At which biaxial strain in the (001) plane does the density of Ga2TeS2 (I4_1md) reach 4.349 g/cm³, within 0.020 g/cm³? To answer this I ran calculations with PBEsol in VASP. Only the settings 0, +1.2, +2.4 and +3.6 % can be run, and no values in between.

The calculation at 0 %, the first of the series, gave 4.381 g/cm³.

With the result too high, I relied on the fact that stretching a crystal usually lowers its density. That points towards +1.2 %, which gave 4.303 g/cm³.

I was not able to find a setting that reaches the target. The results for 0 % and +1.2 %, which are adjacent among the available settings, bracket 4.349 g/cm³ without either being within the tolerance. The closest result is that of 0 %, 4.381 g/cm³. On a straight line between the two, the target would be reached at about +0.5 %.